**Searching crystals of four elements for a wanted longitudinal speed of sound**

Here we have 11 crystals of four elements, and we want the one whose longitudinal speed of sound is 5.63 km/s, give or take 0.20 km/s. The longitudinal speed of sound of each candidate gets calculated with SevenNet-l3i5 in SevenNet, one after the other. We can write down the mean nearest-neighbour distance for each candidate, since earlier calculations already give it:

```
candidate	structure	mean nearest-neighbour distance (Å)
ZrSiN2O	Cc	1.7429
TaVSiC	R3m	2.2112
In4SbAsP2	Pmm2	2.6505
Sc2AlInN4	Cmmm	2.1766
CdPb5Se2S4	C2/m	2.8733
W2SiGeO8	Cmm2	1.8855
FeNiMo4B4	C2/m	2.0930
Ca2TiVO6	P4/mmm	2.0909
BaSn2PbO6	P4/mmm	2.2451
TaNbVC3	I4mm	2.1435
ScGaSnO5	P2/m	1.9681
```

Because earlier results for crystals of four elements show a larger mean nearest-neighbour distance mostly paired with a lower longitudinal speed of sound, the mean nearest-neighbour distance guides which candidate to try.

We start with TaNbVC3, whose longitudinal speed of sound comes out as 7.75 km/s.

The value is too high. A crystal with a larger mean nearest-neighbour distance is taken next, In4SbAsP2 (2.6505 Å), and gives 3.95 km/s.

Below the target. Next is BaSn2PbO6, whose mean nearest-neighbour distance is smaller at 2.2451 Å, giving 5.68 km/s.

Here we have it: this crystal is the one we wanted.